The search asks which of 11 films with (11-20) faces has a surface energy of 2.08 J/m², within 0.08 J/m². The surface energy is calculated with PET-OMAD-S in UPET, one candidate at a time.

Earlier calculations supply the mean nearest-neighbour distance of the candidates, and the table below gathers these values.

```
candidate         crystal structure    film  mean nearest-neighbour distance (Å)
GeSn3C2(11-20)                 P3m1   7.6 Å                                 2.22
BaAgAs(11-20)              P6_3/mmc   4.6 Å                                 2.76
CdS(11-20)                 wurtzite  10.3 Å                                 2.48
AgSbTe2(11-20)                 R-3m   4.4 Å                                 2.71
NbMo2CN2(11-20)                P3m1   5.8 Å                                 2.06
GeSnTeS(11-20)                  R3m   8.2 Å                                 2.58
CuAuPdSn2(11-20)               P3m1   8.9 Å                                 2.63
HfMoN2(11-20)                 P-6m2   4.4 Å                                 2.08
Zn4HgTe5(11-20)                 R3m   4.4 Å                                 2.58
MgZn3HgS5(11-20)                R3m   7.8 Å                                 2.31
Zn2CdSe3(11-20)                P3m1   8.2 Å                                 2.43
```

The choice of candidates followed a trend seen in earlier results for films with (11-20) faces, where a larger mean nearest-neighbour distance mostly comes with a lower surface energy. The search begins with CdS(11-20), and the calculation gives 0.39 J/m². That result is too low, so the next candidate is a crystal with a smaller mean nearest-neighbour distance: NbMo2CN2(11-20), whose mean nearest-neighbour distance is 2.06 Å. It gives 2.69 J/m². From a straight line through the previous two points, the target should correspond to a mean nearest-neighbour distance of about 2.17 Å. The candidate nearest to this is GeSn3C2(11-20), with 2.22 Å, which gives 0.93 J/m². Drawing a straight line through the two most recent results places the target near a mean nearest-neighbour distance of 2.12 Å. The nearest remaining candidate is HfMoN2(11-20) (2.08 Å), which yields 2.29 J/m². The search ended after four runs without a match. Taken together, the results so far and the rule that guided the search point to a crystal with a mean nearest-neighbour distance between 2.08 Å and 2.22 Å, but none of the untried candidates falls in that range. The closest result was that of HfMoN2(11-20), at 2.29 J/m².